### Which biaxial strain in the (111) plane gives MnNi2Sn (Heusler) the maximum atomic spin moment we want?

The task is to find the biaxial strain in the (111) plane at which MnNi2Sn (Heusler) has a maximum atomic spin moment of 3.251 μB, within 0.004 μB, using LDA calculations in VASP 6.6.1. Here the choice is restricted: a run can be set up at -1.6, -0.8, 0, +0.8 and +1.6 %, but nowhere else.

The first run, at 0 %, gives 3.207 μB. The value is below the target. With a single point the direction is unclear, so the next run is at +1.6 %, giving 3.249 μB. That is within the tolerance, so the search ends after two runs.